Among 14 crystals of three elements, I look for one with a maximum zone-centre phonon frequency without LO shift of 549.2 cm⁻¹, within 10.0 cm⁻¹, calculating one candidate at a time with MACE-MPA-0 in MACE. We already have the volume per atom for every candidate from earlier calculations. They are:

```json
[
  {"candidate": "In2Fe4Co", "structure": "R-3m", "volume per atom (Å³)": 14.21},
  {"candidate": "Ca2MgS3", "structure": "Immm", "volume per atom (Å³)": 21.55},
  {"candidate": "B2SbP", "structure": "P-4m2", "volume per atom (Å³)": 14.91},
  {"candidate": "MnFe3Co2", "structure": "Cmmm", "volume per atom (Å³)": 11.51},
  {"candidate": "Si6Ge5Sn", "structure": "P3m1", "volume per atom (Å³)": 22.70},
  {"candidate": "Mg3CdO4", "structure": "Pm", "volume per atom (Å³)": 13.25},
  {"candidate": "TiNbO4", "structure": "Cmmm", "volume per atom (Å³)": 11.53},
  {"candidate": "ZrWSi4", "structure": "F222", "volume per atom (Å³)": 14.93},
  {"candidate": "Ru2CO", "structure": "P-6m2", "volume per atom (Å³)": 10.12},
  {"candidate": "GaNi2As", "structure": "Pmn2_1", "volume per atom (Å³)": 13.93},
  {"candidate": "VMo2N3", "structure": "P-6m2", "volume per atom (Å³)": 9.65},
  {"candidate": "ZrNiGe", "structure": "half-Heusler", "volume per atom (Å³)": 17.08},
  {"candidate": "HgPb5Te6", "structure": "P-6m2", "volume per atom (Å³)": 43.49},
  {"candidate": "ZrTa2N3", "structure": "C2/m", "volume per atom (Å³)": 11.43}
]
```

The choice follows a trend from earlier results for crystals of three elements: a larger volume per atom mostly comes with a lower maximum zone-centre phonon frequency without LO shift. The first candidate is Ca2MgS3, with a maximum zone-centre phonon frequency without LO shift of 258.6 cm⁻¹. Too low, so I move to a smaller volume per atom. VMo2N3 has 9.65 Å³ and comes out at 632.8 cm⁻¹. A linear estimate places the target at a volume per atom near 12.31 Å³. Among the remaining crystals, TiNbO4 with 11.53 Å³ is closest. It gives 578.2 cm⁻¹. Since the result lies above the target, I pick Mg3CdO4, whose volume per atom is larger at 13.25 Å³. It gives 544.9 cm⁻¹. That is within the tolerance, so this is the crystal the search was for.